Here we search for the share of In replaced by Al that brings the density of In5Sb2As3 (Cm) to 4.358 g/cm³, to within 0.080 g/cm³. Each trial is a calculation with PET-MAD-S 1.6 in UPET. Only 0, 20, 60, 80 and 100 % are available as settings for the runs, and any answer must be chosen from among them.

To get started, we calculate at 100 % and obtain 3.940 g/cm³.

Since the first run sat at the edge of the available settings and its value was too low, all remaining candidates lie on one side. Of these, 80 % comes next, and it gives 4.323 g/cm³.

That is close enough to 4.358 g/cm³, so the answer is 80 %, where the value is 4.323 g/cm³. Altogether we needed two runs.